Strain along [0001] under uniaxial stress required for a given basal-plane product of resistivity and mean free path of HfB2 (P6/mmm)

Calculations with r2SCAN in the unnamed plane-wave code determine which strain along [0001] under uniaxial stress brings the basal-plane product of resistivity and mean free path of HfB2 (P6/mmm) to 21.08 ×10⁻¹⁶ Ω m², within 0.02 ×10⁻¹⁶ Ω m². For this search, runs are limited to -2.4, -1.6, -0.8 and 0 %.

The search starts at 0 %, which gives 21.20 ×10⁻¹⁶ Ω m². The first run used the outermost setting and gave a value that is too high. Only settings on one side remain, so the next run uses -1.6 %. It gives 21.03 ×10⁻¹⁶ Ω m². The last two runs define a straight line that meets the target at about -1.13 %. At -0.8 %, the nearest setting available, the result is 21.09 ×10⁻¹⁶ Ω m². That lies within the tolerance, so no further run is needed. Total: three runs.